# Tuning the maximum atomic spin moment of Co3Ir (Cmmm) by biaxial strain in the (001) plane

The task in this entry is to find the biaxial strain in the (001) plane at which the maximum atomic spin moment of Co3Ir (Cmmm) comes to 1.634 μB, with a tolerance of 0.020 μB. I use PBEsol in the unnamed plane-wave code. Only the settings -3, -1.5, 0, +1.5 and +3 % are open to calculation.

The first run, at 0 %, gives 1.791 μB. The value is above the target. A single run does not tell me the direction, so I try -1.5 % next and get 1.688 μB. The last step went the right way but not far enough, so I go on to -3 %. It gives 1.569 μB. No available setting meets the target. The neighbouring settings -3 % and -1.5 % give results on either side of 1.634 μB, and neither is close enough. I report -1.5 % as the closest, with 1.688 μB, and estimate by linear interpolation that the target would be reached at about -2.2 %.